The aim of this search is to identify, among 10 crystals that contain tungsten, one whose density equals 13.4 g/cm³ to within 0.3 g/cm³. Each candidate was calculated individually with SIESTA 5.4.2 at the LDA level.

For all candidates, the mean atomic mass is available beforehand, as listed below.

| candidate | structure | mean atomic mass (u) |
|---|---|---|
| WMo2 | P-3m1 | 125 |
| NbWO5 | Amm2 | 51 |
| TiW | Cmmm | 116 |
| NbWTe2Se2 | P3m1 | 115 |
| WSi | Cmmm | 106 |
| Ta2W2CN3 | Cm | 98 |
| ZrWO5 | I4mm | 51 |
| WSeS | P-6m2 | 98 |
| Ti3Al2W3C4 | P3m1 | 66 |
| TiWN2 | P-6m2 | 65 |

Earlier results for crystals that contain tungsten show that those with a higher mean atomic mass mostly have a higher density, and this trend was used to guide the choice of candidates.

The calculation for TiWN2, the first candidate, gives 11.3 g/cm³. Being below the target, this result points to a higher mean atomic mass. Ta2W2CN3, with 98 u, was therefore calculated next and gives 13.3 g/cm³. Its value matches the target of 13.4 g/cm³ within the tolerance, so this is the crystal being looked for.